The task here is to find the strain along [001] under uniaxial stress at which the mean nearest-neighbour distance of FeNiB (Fmmm) comes to 2.1432 Å, within 0.0005 Å. We answer it by calculation with MACE-MPA-0 in MACE. Only a discrete set of settings can be examined here, namely -1.5, 0, +1.5 and +3 %.

Starting at 0 %, we find 2.1418 Å. It helps here to recall that stretching a crystal usually moves its atoms apart. The value obtained so far is too low, so the next run uses +1.5 %, on the side this indicates, and yields 2.1434 Å. This is close enough to the target, and no further run is needed.